The aim here is to find the biaxial strain in the (001) plane at which the density of Ba2YCu3O8 (P4/mmm) reaches 6.735 g/cm³ within 0.010 g/cm³, using r2SCAN calculations in VASP 6.6.1. Runs are available at -3, -2, -1 and 0 % and at no other settings, which means the setting in question can only be one of these.

At 0 %, the first value obtained is 6.566 g/cm³. It is known that stretching a crystal usually lowers its density. With the current value too low, this pointed the search toward −1 %, and the run there gave 6.651 g/cm³.

A linear estimate from the last two results places the target near −2.0 %. The closest setting available is −2 %, where the value is 6.734 g/cm³. Since the value is within the tolerance, the search ends at this run, having used three runs in total.